**A crystal with the target volume per atom among crystals of space group P4/mmm**

This entry records a search among 13 crystals of space group P4/mmm for a volume per atom of 16.7 Å³, within 0.7 Å³. I run PBE in VASP for one candidate at a time. I already have the mean atomic mass for all candidates, as follows.

| candidate | mean atomic mass (u) |
|---|---|
| LiAl5 | 23.6 |
| SnPb5Se6 | 135.7 |
| SnSe | 98.8 |
| HfCl4F | 56.5 |
| Ta4O | 148.0 |
| MgWH5 | 30.5 |
| Ni5Cu | 59.5 |
| ScBSbP3 | 45.1 |
| B2Se | 33.5 |
| MgSn6N | 93.8 |
| Al5Co3Ni2 | 42.9 |
| Mg2O | 21.5 |
| AlIn2 | 85.5 |

For crystals of space group P4/mmm, earlier results suggest that the volume per atom is mostly larger when the mean atomic mass is higher. I pick the next candidate with this in mind.

The first candidate is SnPb5Se6, and its volume per atom comes out as 29.7 Å³.

To bring the value down I go to a lower mean atomic mass: HfCl4F at 56.5 u gives 22.1 Å³.

The result is too high. Next is LiAl5, whose mean atomic mass is lower at 23.6 u, and it gives 16.6 Å³.

This is the crystal I was looking for.